Which of 9 films that contain nitrogen has an ionisation energy of 5.71 eV, within 0.03 eV? The ionisation energy is calculated with PBE in PySCF 2.15.1, one candidate at a time. The crystal structures were relaxed beforehand with PBEsol. Band gap for each candidate, from earlier calculations:

\begin{tabular}{lrrr}
\hline
candidate & crystal structure & film & band gap (eV) \\
\hline
In2PN(110) & – & 8 Å, N at the surface & 0.21 \\
InAlN2(010) & Pmc2\_1 & 5.8 Å & 1.28 \\
AlIn2N3(110) & – & 11 Å, Al at the surface & 0.35 \\
ScIn2N3(110) & – & 11 Å, Sc at the surface & 0.64 \\
Si3N4(0001) & P6\_3/m & 7.3 Å & 1.95 \\
GaIn2N3(110) & – & 11 Å, Ga at the surface & 0.41 \\
AlN(110) & zinc blende & 6.2 Å & 2.58 \\
AlGaPN(11-20) & P3m1 & 3.5 Å & 2.51 \\
InN(110) & – & 11 Å, In at the surface & 0.45 \\
\hline
\end{tabular}

Among films that contain nitrogen, a larger band gap has mostly gone with a higher ionisation energy in earlier results, and the choice follows this.

AlGaPN(11-20) comes first and yields 5.62 eV.

Below the target, so a larger band gap is needed: AlN(110), at 2.58 eV, gives 5.70 eV.

So this crystal is the one sought.